For TiNbCl6 (Fm-3m), we ask which pressure gives a density of 2.722 g/cm³, with a tolerance of 0.008 g/cm³, and answer it with PBEsol runs in GPAW. Runs can be performed at 0, 1, 2 and 4 GPa, but not at any intermediate setting.

The first calculation, at 2 GPa, yields 2.806 g/cm³. The result so far is too high. Since pressure raises the density, we move to 0 GPa, which gives 2.719 g/cm³. This matches the target of 2.722 g/cm³ within the tolerance, so the search ends.